This problem asks for the strain along [001] under uniaxial stress that brings the median optical transition energy of Ba2TaBiO6 (C2/m) to 11.56 eV, within 0.01 eV. Each run is an r2SCAN (shifted to the CAM-B3LYP gap) calculation in VASP. The settings for which runs can be made are limited to -0.75, 0, +0.75 and +1.5 %. Values between or beyond these cannot be calculated.

The search begins at 0 %, where the result is 11.54 eV. The result lies below the target, and one run alone does not indicate the direction of change. A second run at +1.5 % gives 11.45 eV. The change was in the wrong direction. A run on the other side, at −0.75 %, yields 11.56 eV. This result is acceptable within the tolerance, which ends the search.